In this exercise, the mean nearest-neighbour distance of 10 crystals that contain zirconium is calculated one candidate at a time, using r2SCAN in VASP, until one comes within 0.010 Å of 2.233 Å. The table below lists the mean atomic mass of each candidate, which is already known.

| candidate | mean atomic mass (u) |
|---|---|
| ZrHfTi2O8 (I-4) | 41 |
| Zr3Hf2N5 (I4/mmm) | 70 |
| ZrPb2O6 (P-3m1) | 67 |
| Ba3ZrNb2O9 (Cmmm) | 56 |
| Zr2HfSiC4 (P3m1) | 55 |
| ZrTi2O6 (P-3m1) | 31 |
| ZrSiO4 (Pmma) | 31 |
| BaCaZrHfO6 (I-4) | 54 |
| Ca2ZrPbO6 (Fm-3m) | 47 |
| ZrSi2 (Cmcm) | 49 |

To guide the choice, we rely on earlier results for crystals that contain zirconium: where the mean atomic mass is higher, the mean nearest-neighbour distance is mostly larger as well.

1. The first candidate is ZrSiO4, whose mean nearest-neighbour distance comes out at 1.723 Å.
2. The result is below the target, so we move to a crystal with a higher mean atomic mass. We choose Ba3ZrNb2O9 (56 u), which gives 2.221 Å.
3. This is too low, so the next candidate should have a higher mean atomic mass: ZrPb2O6, with 67 u. It gives 2.236 Å.

The target of 2.233 Å is met within the tolerance, so this is the crystal we wanted.